Finding a given band gap among crystals of space group R-3m

The band gap of 12 crystals of space group R-3m is calculated one by one with HSE06@PBE (GPAW 26.7.0) until one reaches 2.858 eV within 0.200 eV. Input structures: relaxed with PBE+D3(BJ).

Candidates with their known mean atomic mass:

| candidate | mean atomic mass (u) |
|---|---|
| CaCl2 | 37 |
| CdPtH6 | 39 |
| Bi2Se2S | 122 |
| CdBr2 | 91 |
| MgBr2 | 61 |
| MgI2 | 93 |
| CdCl2 | 61 |
| MgCl2 | 32 |
| MgF2 | 21 |
| CdPtF6 | 53 |
| CdI2 | 122 |
| PbI2 | 154 |

Previous results for crystals of space group R-3m: higher mean atomic mass, mostly smaller band gap. Used to order the candidates.

The first candidate, MgI2, gives 4.170 eV.

Above target. The next candidate, CdI2, has a higher mean atomic mass of 122 u and returns 2.824 eV.

That meets the target of 2.858 eV, so this crystal is the one looked for. Stopped after two runs.